We want to know at which strain along [0001] under uniaxial stress the mean nearest-neighbour distance of Al2SbAs (R3m) comes to 2.5115 Å, allowing a deviation of 0.0010 Å. Calculations with MACE-MPA-0 in MACE 0.3.16 give the answer. The runs can only be made at the following settings: -4.5, -3, -1.5 and 0 %.

We start at 0 %. This gives 2.5261 Å. We know that stretching a crystal usually moves its atoms apart. With the current value too high, this points to -3 % as the next setting, which gives 2.5117 Å. That is close enough to 2.5115 Å, and no further runs are needed.